For Si2GeO6 (C222), we search for the biaxial strain in the (001) plane that gives a mean nearest-neighbour distance of 1.6273 Å within 0.0004 Å. The runs use PET-OMAD-S+D3(BJ) in UPET. Calculations are available only at -2, -1, 0, +1 and +2 %.

A first run at -2 % yields 1.6236 Å. The current result is too low. It is known that stretching a crystal usually moves its atoms apart. The search therefore moves to -1 %, which gives 1.6254 Å. A linear estimate from the last two runs gives about +0.1 %. We run at 0 %, the closest setting, and obtain 1.6274 Å. It matches the target of 1.6273 Å within the tolerance. No further runs are needed.